Searching among crystals that contain zirconium for a given formation energy

We search 8 crystals that contain zirconium for a formation energy of -0.6164 eV/atom, within 0.0600 eV/atom, calculating one candidate at a time with PET-MAD-S 1.6 in UPET 0.3.1.

The following table gives the volume per atom of every candidate, as found in earlier calculations.

```
candidate           volume per atom (Å³)
Zr2HfTiSi8 (Cm)                    15.97
ZrHf2CN2 (Pm)                      12.13
ZrAlN2 (R-3m)                      10.27
Zr5Nb (Pmmm)                       22.58
ZrCdN2 (R-3m)                      12.76
Sc2Zr2Al3 (P6/mmm)                 20.10
ZrAg (CsCl type)                   20.37
ZrHfTi2Ge4 (Pmm2)                  17.30
```

Since earlier results for crystals that contain zirconium show that a larger volume per atom mostly comes with a higher formation energy, we choose the next candidate with this in mind.

The first candidate is Sc2Zr2Al3, whose formation energy comes out at -0.4337 eV/atom.

The result is too high, so we pick ZrHfTi2Ge4, which has a smaller volume per atom of 17.30 Å³. Its calculation gives -0.4846 eV/atom.

That is too high, so the next candidate should have a smaller volume per atom: Zr2HfTiSi8, with 15.97 Å³, which gives -0.5933 eV/atom.

The search is thus finished after three runs, since this crystal is the one we set out to find.